At which share of Ti replaced by Zr does the formation energy of HfTi3O8 (C2/m) reach -3.3186 eV/atom, within 0.0100 eV/atom? I answer this with PBEsol calculations in Quantum ESPRESSO. Available settings: 0, 33.3, 66.7 and 100 %. Calculations at other settings are not possible.

Run one, at 100 %: -3.5093 eV/atom.

My first run used the setting at one end of the range, and its result came out too low. That leaves only settings on one side, so I ran 66.7 % next, which gives -3.4054 eV/atom.

The linear estimate from the last two runs is about 39 %. I run the closest setting, 33.3 %, and get -3.3197 eV/atom.

The value is close enough to -3.3186 eV/atom, so I end the search after three runs.